Which of 15 crystals that contain tungsten has a minimum direct gap of 2.45 eV, within 0.05 eV? The candidates were calculated one at a time with rev-vdW-DF2 in VASP 6.6.1 to answer this.

For each candidate, the formation energy is already known from previous calculations and is shown below.

| candidate | structure | formation energy (eV/atom) |
|---|---|---|
| WMoTe3Se | P2_1/m | -0.26 |
| W4TeSe4S3 | Cm | -0.63 |
| W4Se5S3 | Cm | -0.71 |
| WMoTeSe3 | C2/m | -0.49 |
| WMo3Te6Se2 | P-6m2 | -0.29 |
| Hg2WO4 | C2/c | -1.46 |
| W2SeS3 | P-6m2 | -0.86 |
| WMo3O12 | Cm | -2.12 |
| W3MoTe8 | Imm2 | -0.10 |
| W2Mo2Te6SeS | Pm | -0.30 |
| WTeS | Pm | -0.46 |
| W3MoSe3S5 | Pm | -0.84 |
| WMo3Se8 | Pmm2 | -0.65 |
| CrWS4 | P-6m2 | -0.89 |
| WMoTe3Se | P-3m1 | -0.24 |

For crystals that contain tungsten, previous results indicate that the minimum direct gap is mostly smaller when the formation energy is higher, and the search made use of this. WMo3Se8 is taken first, and its minimum direct gap comes to 1.11 eV. As the result falls short of the target, WMo3O12, with a lower formation energy of -2.12 eV/atom, is calculated next and gives 2.47 eV. This is the crystal that was sought, and the search ends here.